At which pressure does the maximum zone-centre phonon frequency without LO shift of AlAs (zinc blende) come to 350 cm⁻¹, within 1 cm⁻¹? This was determined from PET-OMAD-S calculations in UPET. It should be kept in mind that calculations are possible at 0, 0.5, 1, 1.5 and 2 GPa and at no other settings.

At 1.5 GPa, a value of 359 cm⁻¹ is obtained. Too high a value is obtained. To find the direction, a further run was made at 1 GPa, with a result of 356 cm⁻¹.

The linear estimate based on the last two points is about 0.00 GPa. Since 0 GPa is the nearest setting that can be used, it was run next and yields 350 cm⁻¹. The result is close enough to the target of 350 cm⁻¹, and three runs were needed in total.